Our goal is to find, among 11 crystals of space group P-3m1, a crystal with a mean nearest-neighbour distance of 2.638 Å, to within 0.040 Å. The mean nearest-neighbour distance is calculated with PBE in CP2K, one candidate at a time. Here is the mean atomic mass of each candidate, known before the search starts.

| candidate | mean atomic mass (u) |
|---|---|
| CaMg2Bi2 | 101 |
| TiAl2Co3 | 46 |
| NbMo2 | 95 |
| MgZn2Se2S | 58 |
| NiAuSn2 | 123 |
| MgPb2F6 | 61 |
| ZnSn2Te3 | 114 |
| MgZn2O3 | 34 |
| Y2SO2 | 48 |
| ScAl2FeO6 | 25 |
| Na3ICl2 | 44 |

Earlier results for crystals of space group P-3m1 show that those with a higher mean atomic mass mostly have a larger mean nearest-neighbour distance, and we use this to guide the choice.

The first candidate is ScAl2FeO6, which gives 1.921 Å. With the value below the target, NbMo2 is tried next for its higher mean atomic mass of 95 u. The result is 2.771 Å. Too high. MgZn2Se2S, whose mean atomic mass is 58 u, is lower in mean atomic mass and gives 2.657 Å. That matches the target of 2.638 Å, and we can stop after three runs.